### Na2CuCl3 (P-3m1): finding the pressure that gives the wanted band gap

We look for the pressure at which the band gap of Na2CuCl3 (P-3m1) reaches 1.9 eV, within 0.1 eV, and answer this with PBEsol calculations in VASP 6.6.1. We restrict the search to 0, 3, 6 and 12 GPa, since the setup allows runs at these settings only.

At 0 GPa, the first calculation yields 1.6 eV. Because the first run starts at the end of the available range and falls short of the target, the search continues only on the remaining side. Setting 6 GPa follows and yields 2.2 eV. A straight line through the last two runs reaches the target at about 3.0 GPa. The nearest available setting is 3 GPa, and it gives 1.9 eV. The result matches 1.9 eV within the tolerance, and the search stops after three runs.